### Crystals of space group R3 screened for a target band gap

The goal is a band gap of 2.453 eV, within 0.100 eV, and the candidates are 12 crystals of space group R3. Calculations with PBEsol in Quantum ESPRESSO are done for one candidate at a time. Earlier calculations give the formation energy of each candidate, as listed below.

```
candidate   formation energy (eV/atom)
Fe2RuBiO6                        -1.10
TiRu2BiO6                        -1.43
Ga3SbN2                          -0.04
LiPb2BiO6                        -1.10
ScAl2InSe6                       -0.91
Li7VO6                           -2.08
Li2NbAsO6                        -2.08
LaScAl2O6                        -3.33
LiSn2BiO6                        -1.59
Mg2TiGeSe6                       -0.80
V2CuHO6                          -1.74
Ti3GaO6                          -2.67
```

Among crystals of space group R3, a higher formation energy has mostly gone together with a smaller band gap in earlier results, and the search uses this to choose the next candidate.

1. We start with TiRu2BiO6, which gives 0.000 eV.
2. That is too low. A candidate with a lower formation energy is needed, so Ti3GaO6 (-2.67 eV/atom) comes next and gives 0.000 eV.
3. Since the value is too low, the next choice is LaScAl2O6, with a lower formation energy of -3.33 eV/atom. The result is 4.493 eV.

After three runs, the search ends without a match. The results so far, together with the rule that guided the search, place the wanted crystal at a formation energy between -3.33 eV/atom and -2.67 eV/atom. None of the remaining candidates falls in that range. The closest result was that of LaScAl2O6, at 4.493 eV.